**Matching a target density of states near the Fermi level within crystals that contain vanadium**

The question is which of 12 crystals that contain vanadium has a density of states near the Fermi level of 0.52 states/eV per atom, within 0.02 states/eV per atom. The density of states near the Fermi level is calculated with LDA+U in GPAW, one candidate at a time. Structures were not relaxed in this step. They had been relaxed beforehand with PBEsol. For each candidate, the mean atomic mass is already known. It is given below.

| candidate | mean atomic mass (u) |
|---|---|
| VS2 (rutile) | 38 |
| V2TeO2 (I4_1md) | 52 |
| VPbS3 (cubic perovskite) | 71 |
| VMnB2O6 (R-3) | 22 |
| TiVO4 (I-4m2) | 27 |
| VWO4 (I-4m2) | 50 |
| VPbO3 (cubic perovskite) | 61 |
| VSe2 (rutile) | 70 |
| VPbSe3 (cubic perovskite) | 99 |
| TaVSe5 (Pm) | 90 |
| V2O5 (I4/mmm) | 26 |
| VTeF2 (P4/mmm) | 54 |

Guide for the search: earlier results for crystals that contain vanadium. In these, the density of states near the Fermi level is mostly higher where the mean atomic mass is higher.

1. V2O5 is calculated first. It gives 0.29 states/eV per atom.
2. The result falls short. The search moves to a higher mean atomic mass. The candidate is VTeF2, at 54 u. The result is 0.34 states/eV per atom.
3. The last result is too low. A crystal with a higher mean atomic mass is next. This is VPbS3, with a mean atomic mass of 71 u. It gives 0.67 states/eV per atom.
4. A straight line through the last two results puts the target at a mean atomic mass of about 63 u. Among those left, VPbO3 comes nearest, at 61 u. It gives 0.29 states/eV per atom.
5. Linear estimate: mean atomic mass of about 67 u. Nearest remaining candidate: VSe2, at 70 u. Result: 0.52 states/eV per atom.

The condition is fulfilled by this crystal. No further candidates are examined.